### Searching among crystals of space group Pnma for a wanted minimum direct gap

In this part I wanted to find out which of 10 crystals of space group Pnma has a minimum direct gap of 1.654 eV, within 0.100 eV. I calculated the minimum direct gap for one candidate at a time with PBE+D3(BJ) in SIESTA. I started from the known mean atomic mass of the candidates, listed below.

```
candidate  mean atomic mass (u)
Bi2Te3                   160.15
CaH2                      14.03
Sb2Te3                   125.26
Bi2S3                    102.83
SbSI                      93.57
CaF2                      26.02
Sb2S3                     67.94
CdSnO3                    55.82
Bi2Se3                   130.97
Sb2Se3                    96.09
```

For crystals of space group Pnma, earlier results suggest that the minimum direct gap is mostly smaller when the mean atomic mass is higher. I used this rule to pick candidates.

I started with Bi2S3, which gave 1.192 eV. The value was too low. I therefore picked Sb2Se3, with a lower mean atomic mass of 96.09 u, and got 0.874 eV. The result of Sb2Se3 went against the trend I had assumed, which means the mean atomic mass does not explain everything. I continued with the remaining candidates. Since the result was below the target, I moved to a lower mean atomic mass and tried SbSI (93.57 u), which gave 1.606 eV. This crystal is the one I was looking for, so the search ended there.